Worked exercise: using PBE in SIESTA, determine the thickness of a film with (110) faces for which the electron affinity of LiH (rock salt) equals 1.218 eV to within 0.010 eV. It should be borne in mind that the computations are limited to 5.6, 9.9, 14.1 and 18.3 Å.

At 5.6 Å the calculation gives 0.929 eV. With the first run made at a limit of the range and its value too low, settings on only one side are left for consideration. 14.1 Å is selected next. The result is 1.162 eV.

We moved in the right direction but fell short, and the next run is therefore at 18.3 Å. It yields 1.218 eV. This meets the target of 1.218 eV within the tolerance, and the search ends after three runs.